# Target volume per atom of In5Sb2As2P (Imm2) and the biaxial strain in the (001) plane that yields it

For In5Sb2As2P (Imm2), we vary the biaxial strain in the (001) plane until the volume per atom matches 30.723 Å³ within 0.040 Å³. All runs use MACE-MPA-0+D3(BJ) in MACE. The available settings are limited to -1.5, 0, +1.5 and +3 %.

The search begins at 0 %, which gives 30.245 Å³. We know that stretching a crystal usually gives it more volume. As the present value is too low, the search continues with +1.5 % and obtains 30.496 Å³.

The last two runs define a straight line that meets the target at about +2.9 %. We therefore calculate at +3 %, the nearest option, which gives 30.710 Å³. The result meets the target of 30.723 Å³ within the tolerance, so the search stops after three runs.

The table that follows gives each run described above, in chronological order.

```
strain (%)	volume per atom (Å³)
0	30.245
1.5	30.496
3	30.710
```